**Adjusting the thickness of a film with (11-20) faces until AlInSbAs (P3m1) has the wanted minimum direct gap**

The question is at which thickness of a film with (11-20) faces the minimum direct gap of AlInSbAs (P3m1) reaches 0.51 eV, within 0.06 eV. I answer it with PBEsol calculations in GPAW. The geometries are those relaxed with HSE06, a separate step with another method. Keep in mind that the setup allows 4.3, 8.6, 13 and 17.3 Å and nothing else.

My first run is at 4.3 Å. It gives 1.78 eV.

The first run was made at an extreme of the available settings, and the value obtained was too high. Only the settings on one side therefore remain, and 13 Å is taken next. It gives 0.77 eV.

Since the last step goes the right way without getting there, I try 17.3 Å, further on, and get 0.54 eV.

This meets the target 0.51 eV within the tolerance, so no further runs are needed.

I put all the runs described so far into the following table, in the order I made them.

| thickness (Å) | minimum direct gap (eV) |
|---|---|
| 4.3 | 1.78 |
| 13 | 0.77 |
| 17.3 | 0.54 |